Finding a crystal with a required formation energy among crystals that contain magnesium

In this example we ask which of 14 crystals that contain magnesium has a formation energy of −2.2672 eV/atom, within 0.0800 eV/atom. The formation energy is calculated for one candidate at a time, using PBE+D3(BJ) in Quantum ESPRESSO 7.5.

The table below gives the mean atomic mass of each candidate, which is known in advance.

| candidate | structure | mean atomic mass (u) |
|---|---|---|
| MgZnH4O4 | C2/m | 15.77 |
| Mg2SbI | R3m | 74.32 |
| MgSnO2 | P4/nmm | 43.75 |
| MgHgTeSe | R3m | 107.87 |
| Mg3CuCl8 | P2/m | 35.01 |
| Mg2AsI | R3m | 62.61 |
| MgPbI2Br2 | Pmm2 | 107.52 |
| MgB2I8 | P-3m1 | 96.47 |
| Mg3ZnO4 | Pm-3m | 25.29 |
| MgAlGaS4 | R3m | 35.61 |
| MgZnCl4 | C2/m | 38.58 |
| Mg2Sn | antifluorite | 55.77 |
| MgIn3 | I4/mmm | 92.19 |
| CaMgCl4 | C2/m | 34.36 |

Within crystals that contain magnesium, earlier results show that the formation energy is mostly higher when the mean atomic mass is higher. This observation guides the choice that follows.

The first candidate is MgSnO2, with a calculated formation energy of −1.8568 eV/atom.

The result exceeds the target. Following the rule of thumb, we move to a lower mean atomic mass and calculate Mg3ZnO4, whose mean atomic mass is 25.29 u. The result is −2.4575 eV/atom.

The last two results define a straight line, which reaches the target at a mean atomic mass of approximately 31.14 u. The remaining candidate nearest to this is CaMgCl4, with 34.36 u, and it gives −2.2612 eV/atom.

This crystal meets the target within the tolerance, which concludes the search.